The task here is to find the biaxial strain in the (100) plane at which the maximum zone-centre phonon frequency without LO shift of ScTaO4 (Cmmm) comes to 856.02 cm⁻¹, within 2.00 cm⁻¹. We answer it by calculation with PBEsol in VASP 6.6.1. For this question the available settings are -3, -2, -1 and 0 %, and the answer must be drawn from among them.

We begin at 0 % and obtain 812.76 cm⁻¹.

A value that is too low at the very edge of the range leaves only one side to search. Of the settings on that side, −1 % comes next. It gives 823.96 cm⁻¹.

A linear estimate from the last two runs places the target near −3.9 %. We take the nearest available setting, −3 %, and obtain 855.61 cm⁻¹.

That is within the tolerance, and the search stops here.

It is useful to see the whole sequence at once, and the table below gives each run in the order in which it was made.

| strain (%) | max. phonon at Γ, no LO shift (cm⁻¹) |
|---|---|
| 0 | 812.76 |
| −1 | 823.96 |
| −3 | 855.61 |